## Target minimum direct gap in crystals of three elements

Goal: find, among 14 crystals of three elements, a crystal whose minimum direct gap is within 0.20 eV of 2.57 eV. The minimum direct gap of each candidate is calculated separately with PBE in GPAW. Known values of mean atomic mass for all candidates:

| candidate | mean atomic mass (u) |
|---|---|
| YHO2 (Pnma) | 30.5 |
| K6BiAs (P4/mmm) | 64.8 |
| Na2ZnTe2 (P2_1/c) | 73.3 |
| Li5ZrP3 (C2/c) | 24.3 |
| BaHCl (P4/nmm) | 57.9 |
| Pb6Se5O (C2/m) | 137.8 |
| Mg3Zn5Te8 (Pm) | 88.8 |
| YScF6 (P-3m1) | 31.0 |
| PtPb3S8 (R-3m) | 89.4 |
| TiGeO4 (F-43m) | 30.7 |
| NaAgO (I4/mmm) | 49.0 |
| MgNb2O6 (P-42_1m) | 34.0 |
| CsBiO2 (C2/c) | 93.5 |
| ZrSnO4 (I4_1/amd) | 45.7 |

Within crystals of three elements, earlier results link a higher mean atomic mass to a smaller minimum direct gap in most cases. Candidates are chosen with this in mind.

The first candidate is YHO2, with a minimum direct gap of 4.83 eV.

Too high. Next is Na2ZnTe2, whose mean atomic mass is higher at 73.3 u. Result: 1.71 eV.

Linear estimate from the last two results: a mean atomic mass of about 61.5 u. Nearest remaining candidate: K6BiAs (64.8 u). Result: 0.29 eV.

For K6BiAs, the rule of thumb fails: the result moved away from the target. The mean atomic mass alone does not settle the matter, so the search goes on. Since the value is below the target, the next candidate has a lower mean atomic mass: YScF6 at 31.0 u, giving 5.80 eV.

A linear estimate from the last two results points to a mean atomic mass near 50.8 u. The closest remaining candidate is NaAgO, at 49.0 u, with 1.40 eV.

The last two results, on a straight line, place the target near a mean atomic mass of 44.2 u. We take ZrSnO4, the closest of the rest at 45.7 u, and obtain 2.58 eV.

This is the crystal the search was looking for.